## SrMnBi2 (I4/mmm): matching a target lattice parameter a by adjusting the pressure

Using CP2K with PBEsol, we search for the pressure at which SrMnBi2 (I4/mmm) has a lattice parameter a of 4.5565 Å, to within 0.0050 Å. Runs can be done at 0, 1.5, 3 and 6 GPa, but not at any setting in between or beyond.

The search begins at 0 GPa, with a result of 4.5856 Å. So far the value is too high. Since pressure usually shortens the lattice parameters, the next setting to try is 1.5 GPa, which gives 4.5548 Å.

That falls close enough to 4.5565 Å, and the search is done. Exactly 4.5565 Å would correspond to about 1.42 GPa, interpolating between the runs.